### Finding the right strain along [0001] under uniaxial stress for a chosen birefringence in AlAgO2 (P6_3/mmc)

At which strain along [0001] under uniaxial stress does the birefringence of AlAgO2 (P6_3/mmc) reach -0.13, within 0.01? Calculations with PBEsol+D3(BJ) in the unnamed plane-wave code can answer this. Runs were possible at a fixed set of settings only. These were 0, +1, +2 and +3 %.

We start at 0 %. The result is -0.20. With +1 %, the value is -0.16. This setting comes next because the first run, at one end of the range, gave a value that was too low. Only one side was left to try.

A linear estimate from the last two results points to about +1.7 %. We run the closest setting, +2 %, and get -0.13. The value is within the tolerance. No further runs are needed.

For reference, the table shows each run from the search above, in the order they were made.

| strain (%) | birefringence, extraordinary less ordinary index |
|---|---|
| 0 | -0.20 |
| 1 | -0.16 |
| 2 | -0.13 |